## Searching crystals that contain niobium for a target Young's modulus

PET-OMat-S calculations in UPET, one candidate at a time, are used to find which of 10 crystals that contain niobium has a Young's modulus of 196.22 GPa to within 10.00 GPa.

The table lists the formation energy of each candidate, taken from earlier calculations.

| candidate | formation energy (eV/atom) |
|---|---|
| TaNbMo2P4 (Pmm2) | -0.7945 |
| HfNbN2 (P-6) | -1.3559 |
| Zr2NbGe6 (C222) | -0.4783 |
| NbCoCu (Imma) | 0.0081 |
| Ti2NbAl5 (Pmm2) | -0.3998 |
| Nb2Pd3S8 (Pbam) | -0.7042 |
| NbW2Mo3 (Cmm2) | -0.0268 |
| TaNb3VN5 (Cm) | -1.1506 |
| Cs3NbAl2Ge3 (P-62m) | 0.1610 |
| NbMn (R-3m) | 0.2865 |

Earlier results for crystals that contain niobium show that those with a higher formation energy mostly have a lower Young's modulus. This guides the choice of the next candidate.

First candidate: HfNbN2, Young's modulus 363.53 GPa.

Too high, so a crystal with a higher formation energy is next: TaNbMo2P4 (formation energy -0.7945 eV/atom). It gives 301.29 GPa.

From the last two results on a straight line, the target lies at about 0.1532 eV/atom in formation energy. The run on Cs3NbAl2Ge3 (0.1610 eV/atom) gives 35.49 GPa.

A straight line through the last two results puts the target at a formation energy of about -0.4168 eV/atom. Nearest remaining: Ti2NbAl5 (-0.3998 eV/atom), which gives 180.01 GPa.

Drawing a straight line through the last two results gives about -0.4627 eV/atom for the formation energy. Of those left, Zr2NbGe6 (-0.4783 eV/atom) is nearest: 194.14 GPa.

The result is close enough to 196.22 GPa, and the search ends with this crystal.